The question was which of 9 crystals that contain ruthenium has a net spin moment per atom of 0.416 μB, within 0.020 μB. I calculated the net spin moment per atom one candidate at a time with MS2 in VASP 6.6.1. For each candidate, the density of states near the Fermi level is known from previous calculations:

```
candidate,DOS within 0.2 eV of the Fermi level (states/eV per atom)
CdNi2Ru (Heusler),0.856
GaNi2Ru (Heusler),0.931
TaRuPb2O6 (P4/mmm),0.223
BaRuO3 (cubic perovskite),0.263
Ba2NbRuO6 (P4/mmm),0.204
SrRuO3 (cubic perovskite),0.223
SrRuS3 (cubic perovskite),0.583
CoRuSiGe (P4mm),0.235
AgRu (P4/mmm),0.975
```

Among crystals that contain ruthenium, a higher density of states near the Fermi level has mostly gone with a larger net spin moment per atom in earlier results. That steered which candidate I picked next.

1. GaNi2Ru came first and gave 0.437 μB.
2. Since the result was too high, I moved to a crystal with a lower density of states near the Fermi level, CdNi2Ru (0.856 states/eV per atom), and got 0.586 μB.
3. Against the rule of thumb, CdNi2Ru took the result further from the target, which shows that the density of states near the Fermi level isn't all that matters. To bring the value down, I chose SrRuS3, with a lower density of states near the Fermi level of 0.583 states/eV per atom, and it gave 0.495 μB.
4. Drawing a straight line through the last two points suggests a density of states near the Fermi level of roughly 0.346 states/eV per atom. The closest remaining candidate is BaRuO3, at 0.263 states/eV per atom, which gave 0.402 μB.

Since this is within the tolerance, this crystal is the answer, found after four runs.